**Finding the pressure at which ReMoTe2S2 (P-6m2) reaches a target mean nearest-neighbour distance**

For ReMoTe2S2 (P-6m2), the pressure is varied until the mean nearest-neighbour distance comes to 2.5590 Å, within 0.0010 Å. The calculations use rev-vdW-DF2 in CP2K. Only the settings 0, 1.5, 3, 4.5 and 6 GPa are available for runs.

The first run, at 1.5 GPa, gives 2.5713 Å. The current value is too high. Since pressure usually brings the atoms closer together, the next run uses 3 GPa, which gives 2.5650 Å. From the last two runs, a linear estimate gives roughly 4.4 GPa. The closest setting that can be used is 4.5 GPa. It yields 2.5590 Å. This is within the tolerance, and the search ends after three runs.